Locating a prescribed transverse speed of sound among crystals of space group Pm that contain nitrogen

The task is to identify, among 9 crystals of space group Pm that contain nitrogen, one with a transverse speed of sound of 2.2 km/s within 0.1 km/s. Calculations with PET-OMat-S in UPET 0.3.1 are carried out for one candidate at a time.

The search can draw on the mean atomic mass, which is known for each candidate and listed below.

```
candidate	mean atomic mass (u)
Al2BAsN4	24.5
AlGaAsN	46.4
AlGaSbN	58.1
Al3BP2N2	22.7
GaIn3N4	58.8
Hf2GeN4	69.4
AlGaPN	35.4
TaNb3P2N2	68.7
Al4AsP2N	32.4
```

Among crystals of space group Pm that contain nitrogen, earlier results indicate that a higher mean atomic mass mostly goes with a lower transverse speed of sound. The selection of candidates is guided accordingly.

The search started from AlGaPN, for which the calculated transverse speed of sound is 3.9 km/s. As the value is too high, the search moved to a higher mean atomic mass, taking Hf2GeN4 (69.4 u). The outcome was 2.2 km/s. This crystal is therefore the one sought, and the search is concluded after two runs.